# What pressure gives H3C4S2NO (P-1) the density we want?

At which pressure does the density of H3C4S2NO (P-1) reach 1.794 g/cm³, give or take 0.020 g/cm³? Calculations with rVV10 in the unnamed plane-wave code can answer that. The possible settings are 0, 1.5, 3 and 6 GPa. Runs at other values are not an option.

To begin with, a run at 1.5 GPa gives 1.943 g/cm³. The value so far is too high. Since pressure raises the density, the next setting to try is 0 GPa, which gives 1.804 g/cm³. That is close enough, and the search ends.